# The strain along [100] under uniaxial stress at which Au10SnBi (C2) reaches a target transverse strain

At which strain along [100] under uniaxial stress does Au10SnBi (C2) have a transverse strain of -0.8 %, within 0.1 %? We answer this question with MACE-MPA-0 calculations in MACE 0.3.16. The calculations are possible at -1.6, -0.8, +0.8 and +1.6 % and at no other setting.

The search starts at -1.6 %, where the result is 0.8 %.

The current value is too high, and a crystal that is stretched in one direction usually shrinks across it. The next setting is therefore +0.8 %. It returns -0.4 %.

A straight line through the last two runs reaches the target at about +1.60 %. The nearest available setting is +1.6 %, which gives -0.8 %.

This meets the target of -0.8 % within the tolerance, and the search finishes after three runs.